This example searches among 12 crystals of space group P4/mmm that contain sulfur. The goal is an elastic constant C13 of 18 GPa, within 1 GPa. Each run calculates one candidate with SevenNet-0 in SevenNet.

The table lists the formation energy for each candidate. These values come from earlier calculations.

```
candidate  formation energy (eV/atom)
SrSnSO2                        −1.628
CaYSbS                         −1.509
NaInS                          −0.506
Sr2CrHgS4                      −1.169
TiCdSO2                        −1.717
GePb3S4                        −0.410
CaCuS2                         −0.964
HfSnSO2                        −1.945
BaSnSO2                        −1.635
CaSnSO2                        −1.557
HfGeSO2                        −1.713
K2TaVS6                        −0.805
```

Among crystals of space group P4/mmm that contain sulfur, a higher formation energy mostly goes with a lower elastic constant C13. This is known from earlier results, and it guides our choice.

We start with HfGeSO2. The result is 35 GPa.

The value exceeds the target. Next is Sr2CrHgS4, with a higher formation energy, namely −1.169 eV/atom. The calculation gives 18 GPa.

This crystal is the one we were looking for.